# Strain along [100] under uniaxial stress as a means to set the volume per atom of FeMo (Cmme)

This section finds the strain along [100] under uniaxial stress at which FeMo (Cmme) has a volume per atom of 13.82 Å³, within 0.01 Å³. The runs use EAM in LAMMPS. Runs are available only at -1, 0, +1 and +2 %.

A first run is made at +2 %. The result is 13.95 Å³.

The result so far is too high. Since stretching a crystal usually gives it more volume, the next setting is 0 %. It gives 13.86 Å³.

A straight line through the last two runs reaches the target at about -0.9 %. The nearest setting available is -1 %. It gives 13.82 Å³.

This meets the target of 13.82 Å³ within the tolerance. The search is complete.

The following table gives every run in this section, in the order in which it was carried out.

```
strain (%)	volume per atom (Å³)
2	13.95
0	13.86
-1	13.82
```